A target effective hole mass among crystals of space group C2

This search covers 14 crystals of space group C2. The goal is an effective hole mass of 2.23 mₑ, within 0.09 mₑ. Each candidate is calculated in turn with PBEsol in SIESTA. The structures used here come from an earlier relaxation with PBE.

Previously calculated values of the band gap are shown below. Each row is one candidate.

| candidate | band gap (eV) |
|---|---|
| YSc2Al2GaN6 | 1.116 |
| Al2Cu2TeSe3 | 0.926 |
| Si2GeCO8 | 4.398 |
| ScInSi2O7 | 3.334 |
| Ge4Se5S3 | 1.806 |
| Zr6HfGeO16 | 3.970 |
| LuScSi2O7 | 4.527 |
| Li2TaNbO6 | 3.739 |
| TaNbAg2O6 | 1.493 |
| CdSi2SnO7 | 2.441 |
| Mg2SiSnAs4 | 0.823 |
| Zr6SiGeO16 | 3.862 |
| Na2TaNbO6 | 3.792 |
| Mg2SiSnP4 | 1.550 |

Candidates are chosen with one trend in mind. In earlier results for crystals of space group C2, those with a larger band gap mostly show a larger effective hole mass.

1. Candidate one is ScInSi2O7. Its calculated effective hole mass is 2.51 mₑ.
2. The result is above the target. The next candidate should have a smaller band gap. That is Ge4Se5S3, at 1.806 eV, which gives 1.69 mₑ.
3. The last two results, joined by a straight line, suggest a band gap of about 2.812 eV. CdSi2SnO7 is nearest among those left, at 2.441 eV. It gives 2.00 mₑ.

Result: none found. The band gap sought lies between 2.441 eV and 3.334 eV, judging by the search rule and the data gathered. Every candidate inside that window has already been tried. The best result belongs to CdSi2SnO7, at 2.00 mₑ.